### Candidates for a target minimum direct gap among crystals that contain phosphorus

Question: which of 11 crystals that contain phosphorus has a minimum direct gap of 0.823 eV, within 0.060 eV? The minimum direct gap is calculated with PBE+SOC in SIESTA, one candidate at a time. All structures had been relaxed with PBEsol before these calculations.

The following table gives the mean atomic mass, known beforehand, for every candidate.

```
candidate    structure  mean atomic mass (u)
MgGePN            P3m1                 35.48
Ga2AsP            P3m1                 61.34
Ga2InP3          I-4m2                 57.86
Ga2In4As3P3         Cm                 76.37
AlBPN              R3m                 20.69
GaInP2           P-4m2                 61.62
AlGa3As3P           Pm                 61.49
AlInP2             R3m                 50.94
Ga3InAs3P           Pm                 72.47
AlGa2As2P         P3m1                 57.87
NaZnP           P4/nmm                 39.78
```

Earlier results for crystals that contain phosphorus show that those with a higher mean atomic mass mostly have a smaller minimum direct gap. This guides the choice of candidates.

The search begins with Ga2In4As3P3, for which the calculated minimum direct gap is 0.275 eV.

Too low. Moving to a lower mean atomic mass, Ga2AsP (61.34 u) is calculated next and gives 0.805 eV.

This crystal satisfies the tolerance for the target value 0.823 eV, which ends the search after two runs.